This section determines which biaxial strain in the (100) plane brings the volume per atom of SnO2 (rutile) to 12.07 Å³ within 0.01 Å³, using PBEsol in Quantum ESPRESSO. Calculations are available only at -2.25, -1.5, -0.75 and 0 %.

The initial run is made at 0 % and gives 12.19 Å³. It is known that stretching a crystal usually gives it more volume. Given a result that is too high, the search continued with -1.5 %, which gave 12.06 Å³. This satisfies the tolerance around the target 12.07 Å³, and the search concludes after two runs.